We look for the biaxial strain in the (110) plane that brings the mean nearest-neighbour distance of CrCo2Si (Heusler) to 2.401 Å within 0.006 Å, calculating with PET-OMat-S in UPET. Calculations are available only at the following settings: -4.5, -3, -1.5 and 0 %.

Starting at -3 %, the result is 2.364 Å. Because stretching a crystal usually moves its atoms apart, a result that is too low tells us which side to search next. The protocol takes -1.5 % and obtains 2.402 Å. This is within tolerance: -1.5 % gives 2.402 Å, close enough to 2.401 Å. That concludes the search after two runs.